We searched 9 crystals of space group I4_1md that contain oxygen for one with a density of 7.2 g/cm³ (within 0.2 g/cm³). Candidates were calculated one after another with SevenNet-0 in SevenNet 0.13.0. The mean atomic mass was already known for every candidate and is listed below.

```
candidate  mean atomic mass (u)
IrWO4                        73
LuTaO4                       70
TiSiO4                       23
Ti4CO                        37
HfTiO4                       48
HfSnO4                       60
GdAgSeO                      90
VCrO4                        28
SnSiO4                       35
```

Earlier results for crystals of space group I4_1md that contain oxygen showed that those with a higher mean atomic mass mostly have a higher density. This guided the choice of candidates. A first calculation for IrWO4 gave 10.5 g/cm³. Since the result was too high, we chose Ti4CO, with a lower mean atomic mass (37 u). Its result was 4.8 g/cm³. Joining the last two results by a straight line gave a mean atomic mass of about 52 u. We took HfTiO4, the nearest remaining candidate at 48 u, and got 6.9 g/cm³. The result fell short of the target, so we went to HfSnO4, whose mean atomic mass of 60 u is higher. It gave 7.9 g/cm³. After four runs, the search was stopped. The earlier results and the search rule pointed to a mean atomic mass between 48 u and 60 u for a target of 7.2 g/cm³. No untried candidate lay in that interval, and the nearest value found was 6.9 g/cm³, for HfTiO4.